## Crystals that contain phosphorus: a search by elastic constant C13

The question is which of 10 crystals that contain phosphorus has an elastic constant C13 of 42.45 GPa, to within 1.00 GPa. To answer it, we calculate the elastic constant C13 candidate by candidate, using PET-OMAD-S in UPET 0.3.1. Earlier calculations give us the mean nearest-neighbour distance of every candidate, listed here:

| candidate | structure | mean nearest-neighbour distance (Å) |
|---|---|---|
| GaP | wurtzite | 2.35 |
| In8Sb4AsP3 | P3m1 | 2.63 |
| Mg12BiAs6P | R-3m | 2.66 |
| Al4As3P | R3m | 2.42 |
| Al4AsPN2 | P-42m | 2.07 |
| YMg2PC | P4mm | 2.30 |
| AlIn2Sb2P | I-4m2 | 2.62 |
| Al2InP3 | P3m1 | 2.39 |
| Al2InAs2P | P3m1 | 2.44 |
| Al3SbP2 | P3m1 | 2.41 |

Earlier results for crystals that contain phosphorus show that those with a larger mean nearest-neighbour distance mostly have a lower elastic constant C13. We use this to guide our choice. We begin with Al4AsPN2, and the result is 80.17 GPa. We are above the target, which points to a larger mean nearest-neighbour distance. The next candidate is Al4As3P, with a mean nearest-neighbour distance of 2.42 Å, and it gives 37.94 GPa. The linear estimate from the last two results is a mean nearest-neighbour distance of about 2.38 Å. Among those left, Al2InP3 is nearest at 2.39 Å, and its result is 43.01 GPa. So this is the crystal we were looking for, and the search stops here after three runs.